The question considered here is which of 12 bromine-doped crystals has a maximum gap near the Fermi level of 1.58 eV, within 0.07 eV. The maximum gap near the Fermi level is calculated for one candidate at a time with PBEsol in the unnamed plane-wave code. Earlier calculations provide the distance to the site's neighbours for every candidate. These values are given in the following table.

```
candidate,crystal structure,defect,mean distance to neighbours (Å)
ZnHgS2,P6_3mc,"Br-doped, cell of 32 atoms",2.792
CdS,wurtzite,"Br-doped, cell of 48 atoms",2.840
TiO2,I4_1/amd,"Br-doped, cell of 30 atoms",2.461
AlCuSe2,I-42d,"Br-doped, cell of 32 atoms",3.147
BeTe,zinc blende,"Br-doped, cell of 54 atoms",2.504
MgBe4Se4S,Imm2,"Br-doped, cell of 50 atoms",2.570
MoS2,–,"Br-doped, sheet, cell of 36 atoms",2.622
Ba4Zr3O10,I4/mmm,"Br-doped, cell of 34 atoms",2.826
Al2SeS,–,"Br-doped, sheet, cell of 32 atoms",2.621
Sc2S3,Fddd,"Br-doped, cell of 40 atoms",2.773
In2SeS,–,"Br-doped, sheet, cell of 36 atoms",2.807
In2TeSe,–,"Br-doped, sheet, cell of 36 atoms",2.826
```

The choice follows a trend seen in earlier results for bromine-doped crystals, in which a larger distance to the site's neighbours mostly goes with a smaller maximum gap near the Fermi level.

Starting with Br-doped BeTe, one obtains a maximum gap near the Fermi level of 1.71 eV. Being too high, this result points to a crystal with a larger distance to the site's neighbours. The choice falls on Br-doped MgBe4Se4S (2.570 Å), which yields 2.27 eV. The calculation for Br-doped MgBe4Se4S does not follow the rule of thumb, as the result moves away from the target. Other factors besides the distance to the site's neighbours are evidently involved, and further candidates are considered. Since the value is too high, Br-doped Sc2S3 is calculated next, its distance to the site's neighbours (2.773 Å) being larger. The result is 0.87 eV. The last two results, joined by a straight line, suggest a distance to the site's neighbours of about 2.670 Å. Among the candidates not yet calculated, Br-doped MoS2 (2.622 Å) is closest. It gives 1.62 eV. This crystal therefore meets the requirement, and the search ends.